Choosing the biaxial strain in the (0001) plane that gives NbWSe2S2 (P-6m2) a wanted mean nearest-neighbour distance

We look for the biaxial strain in the (0001) plane at which NbWSe2S2 (P-6m2) has a mean nearest-neighbour distance of 2.5067 Å. A deviation of up to 0.0010 Å is accepted. The calculations use PBE+D3(BJ) in GPAW. The available settings are limited to 0, +1, +2 and +3 %.

We begin with a run at 0 %. This gives 2.4998 Å. The current value is too low. From physics, stretching a crystal usually moves its atoms apart. The search therefore moves to +1 %. This run gives 2.5063 Å. The result falls inside the tolerance. The search is complete.